The aim is to find the share of Al replaced by Ga at which the mean nearest-neighbour distance of InAlN2 (R-3m) reaches 2.213 Å, to within 0.003 Å. This is answered with PET-OMat-S calculations in UPET. Only the settings 0, 33.3, 66.7 and 100 % are available for these runs.

At 66.7 %, the starting point, the result is 2.170 Å.

This is below the target, and a single run does not show which way to move, so a second run is made at 100 %. It gives 2.215 Å.

With this the target of 2.213 Å is met to within tolerance, and no further runs are needed.

An interpolation between runs places the exact value of 2.213 Å at around 98.5 %.